Task: tune the biaxial strain in the (001) plane until NdRh3C (Pm-3m) has a strain normal to the plane of 1.74 %, within 0.20 %. All runs are revPBE in Quantum ESPRESSO. The available settings are limited to -1.5, -0.75, +0.75 and +1.5 %, and the answer must be sought among these.

Run 1 at −0.75 % gives 0.80 %. The value so far is too low. Since a crystal that is stretched in a plane usually gets thinner across it, the next run uses −1.5 %, which gives 1.66 %. This falls within the tolerance of the target, and the search ends after two runs.